The question addressed is which of 8 crystals with the rock-salt structure has a Young's modulus of 446.4 GPa, within 4.0 GPa. The Young's modulus is calculated one candidate at a time with LDA in ABINIT. Below, the candidates are listed together with their mean nearest-neighbour distance, known from earlier calculations.

```json
[
  {"candidate": "NaF", "mean nearest-neighbour distance (Å)": 2.25},
  {"candidate": "LiH", "mean nearest-neighbour distance (Å)": 1.95},
  {"candidate": "KF", "mean nearest-neighbour distance (Å)": 2.58},
  {"candidate": "BaO", "mean nearest-neighbour distance (Å)": 2.73},
  {"candidate": "RbF", "mean nearest-neighbour distance (Å)": 2.73},
  {"candidate": "LiF", "mean nearest-neighbour distance (Å)": 1.95},
  {"candidate": "PbO", "mean nearest-neighbour distance (Å)": 2.56},
  {"candidate": "BeO", "mean nearest-neighbour distance (Å)": 1.79}
]
```

Among crystals with the rock-salt structure, a larger mean nearest-neighbour distance has mostly been found together with a lower Young's modulus in earlier results. The choice of the next candidate is guided by this.

1. A first calculation was made for KF, giving 54.8 GPa.
2. Since the result was too low, BeO was chosen next for its smaller mean nearest-neighbour distance of 1.79 Å. A value of 447.6 GPa was obtained.

A value of 447.6 GPa, obtained for BeO, meets the target of 446.4 GPa, so no further candidates were calculated after two runs.